## Selection by basal-plane Drude plasma energy among crystals of three elements

Among 13 crystals of three elements, one with a basal-plane Drude plasma energy of 6.50 eV, within 0.20 eV, is sought. Candidates are calculated one at a time with r2SCAN in the unnamed code. Earlier calculations give the following values of Fermi velocity for the candidates:

| candidate | structure | mean Fermi velocity (×10⁵ m/s) |
|---|---|---|
| InBP2 | R-3m | 9.541 |
| InAg2Ge | P4/mmm | 11.018 |
| ZrNbC | R3m | 4.067 |
| HfNbC2 | P4/mmm | 7.516 |
| Ti2NiMo | P4/mmm | 3.153 |
| TiAl2Ir | I-4m2 | 4.789 |
| NbRuMo2 | P4/mmm | 3.941 |
| ScHfN2 | R-3m | 8.804 |
| SrAlSi | P-6m2 | 6.009 |
| VAlC2 | R-3m | 5.673 |
| InNiAu2 | P4/mmm | 5.599 |
| HfTaC2 | R-3m | 7.890 |
| TiMoN | R3m | 4.151 |

For crystals of three elements, earlier results link a higher Fermi velocity mostly to a higher basal-plane Drude plasma energy. The search uses this to choose candidates.

1. The first candidate is VAlC2, with a basal-plane Drude plasma energy of 4.83 eV.
2. Too low. Next is HfTaC2, whose Fermi velocity is higher at 7.890 ×10⁵ m/s, giving 6.35 eV.

The value falls inside the tolerance, so the search stops with this crystal.